### Search over pressure for a set volume per atom in Ba2Au3Sb3O8 (R32)

At what pressure does the volume per atom of Ba2Au3Sb3O8 (R32) reach 15.6 Å³, within 0.1 Å³? Calculations with PBE in Quantum ESPRESSO answer this. The choice of setting is limited to 0, 2.5, 5 and 7.5 GPa.

The first calculation is done at 2.5 GPa. It gives 16.2 Å³. The value so far is too high. It is known that pressure lowers the volume per atom. The next setting is therefore 7.5 GPa. It gives 15.6 Å³. The search ends here, after two runs. The result is within the tolerance.